Among 13 crystals that contain magnesium, I looked for one with a band gap of 4.3 eV (within 0.2 eV), calculating the candidates one after another with WC in GPAW 26.7.0. Before these calculations, all structures had been relaxed with r2SCAN. The mean atomic mass is already known for every candidate and is listed below.

```
candidate      structure  mean atomic mass (u)
MgZn2Te3            P3m1                    90
MgAlPt2             P2_1                   110
MgZn2SeS2           P3m1                    50
MgPbSe2             R-3m                    97
Mg3ZnSe4          P4/mmm                    57
MgHfO3               R-3                    50
MgSiN2             P-6m2                    20
Mg2SiH2O5           Imm2                    16
MgAl3InCdS8          R3m                    42
MgCdB4H16           Cmm2                     9
MgCu2SiSe4        Pmn2_1                    62
MgCuSb          P6_3/mmc                    70
MgCd6Hg5Te6S6       P31m                   111
```

For crystals that contain magnesium, earlier results show that the band gap is mostly smaller where the mean atomic mass is higher, so the search follows that trend. Starting with MgZn2Te3, the calculation gives 1.2 eV. Being too low, this calls for a candidate with a mean atomic mass that is lower. MgAl3InCdS8, at 42 u, gives 1.8 eV. The result is too low, so a crystal whose mean atomic mass is lower comes next. That is MgCdB4H16 (9 u), which gives 4.4 eV. This is the crystal we were looking for, so the search stops here.